The aim is the share of Sb replaced by P at which YSb (rock salt) has a transverse speed of sound of 2.39 km/s, within 0.06 km/s. Runs with PET-OMAD-S in UPET are used to find it. Runs are available only at 0, 25, 50, 75 and 100 %.

A first calculation at 100 % yields 3.56 km/s. With the extreme setting, the first result was too high. The search therefore continued on the one remaining side with 50 %, which gave 2.85 km/s.

A straight line through the last two runs reaches the target at about 18 %. The nearest available setting, 25 %, gives 2.59 km/s. A linear estimate points to roughly 6 %, so the next run is at the nearest setting, 0 %. It gives 2.41 km/s. This is within the tolerance. The search ends after four runs.